Step by step: screening crystals that contain palladium for their mean nearest-neighbour distance

Which of 11 crystals that contain palladium has a mean nearest-neighbour distance of 2.75 Å, within 0.01 Å? We calculate the mean nearest-neighbour distance with RPBE in VASP, one candidate at a time. Here is the mean atomic mass of each candidate, known before the search begins.

```
candidate	mean atomic mass (u)
Fe2Co3Pd3 (P-4m2)	76.0
PdWSi (half-Heusler)	106.1
Ni2PdIrSi4 (Pm)	66.0
PdTe2 (CdI2 type)	120.5
Cu6PdPt (Fm-3m)	85.3
CuPdSn2 (Pnnm)	101.8
AlPd (CsCl type)	66.7
TiPdRuSi6 (P3m1)	47.1
NiAg2Pd (Pmmm)	95.2
NiPdRuSi6 (P3m1)	48.3
Pd2SiGe (Pmn2_1)	78.4
```

Earlier results tell us something helpful about crystals that contain palladium: those with a higher mean atomic mass mostly have a larger mean nearest-neighbour distance. We let this guide the search.

To begin, we take AlPd, which gives 2.68 Å. Too low. The next candidate should have a higher mean atomic mass, so we take Pd2SiGe, at 78.4 u, and get 2.52 Å. For Pd2SiGe the value went the wrong way, which the rule of thumb did not predict. This shows the mean atomic mass is only part of the story, and the search continues. To bring the value up toward the target, we try PdTe2, with a higher mean atomic mass of 120.5 u. The result is 2.75 Å. This crystal matches the target closely enough, and the search is complete.